### Finding a target maximum atomic spin moment among films that contain nickel

Among 9 films that contain nickel, which one has a maximum atomic spin moment of 3.7 μB (within 0.1 μB)? We compute candidates singly with PBEsol in VASP. We take the crystal structures from an earlier relaxation with PBE.

From earlier calculations we already know the density of states near the Fermi level of every candidate. The table collects these values.

| candidate | crystal structure | film | DOS within 0.2 eV of the Fermi level (states/eV per atom) |
|---|---|---|---|
| MnAlNiPd(110) | P4mm | 8.3 Å | 0.5 |
| MnNi2Ge2(001) | Cmcm | 5.0 Å | 1.0 |
| NiRh2(001) | – | 12 Å, Ni at the surface | 1.7 |
| MnAl2Ni(110) | P4/mmm | 4.0 Å | 0.8 |
| NiPt2Mo(100) | – | 9 Å, Ni at the surface | 1.2 |
| Co3NiCu2(100) | C2/m | 8.3 Å | 1.4 |
| CoNiCu(010) | Imm2 | 9.0 Å | 1.3 |
| CoNiPt2(110) | Pmmm | 8.7 Å | 1.3 |
| Ni6PtGe(111) | – | 8 Å, Ge at the surface | 1.6 |

Earlier results for films that contain nickel show that those with a higher density of states near the Fermi level mostly have a smaller maximum atomic spin moment. We use this to guide the choice.

We start with Co3NiCu2(100), which gives 1.7 μB.

Too low, so we turn to a lower density of states near the Fermi level and pick MnAl2Ni(110) (0.8 states/eV per atom). The result is 3.1 μB.

A straight line through the last two results places the target at a density of states near the Fermi level of about 0.5 states/eV per atom. Among the remaining candidates, MnAlNiPd(110) comes nearest, with 0.5 states/eV per atom, and gives 3.9 μB.

To meet the target of 3.7 μB, the wanted crystal should have a density of states near the Fermi level between 0.5 states/eV per atom and 0.8 states/eV per atom, as the rule and the results so far indicate. No candidate that remains untried lies there. The search ends with MnAlNiPd(110) nearest, at 3.9 μB.